Calculations with LDA in VASP determine at which thickness of a film with (010) faces the density of states near the Fermi level of WP2 (Cmc2_1) reaches 0.32 states/eV per atom, to within 0.01 states/eV per atom. Only the settings 5.5, 11.1, 16.6 and 22.2 Å can be computed.

The search starts at 11.1 Å, which gives 0.38 states/eV per atom.

One run cannot show the direction for a value above the target. A run at 16.6 Å is added and gives 0.32 states/eV per atom. That result meets the target of 0.32 states/eV per atom within the tolerance. The search stops after two runs.